The aim is to find the thickness of a film with (001) faces at which the minimum direct gap of SrO (rock salt) reaches 2.39 eV, within 0.01 eV. This is determined by calculations with PBE in Quantum ESPRESSO. Runs are restricted to the settings 7.8, 10.4, 13 and 15.6 Å.

The initial run is made at 15.6 Å and gives 2.45 eV. At the limit of the range the value obtained was higher than required. The search therefore moves inward to 10.4 Å, for which the calculation gives 2.39 eV. This result lies within the tolerance, and the search ended.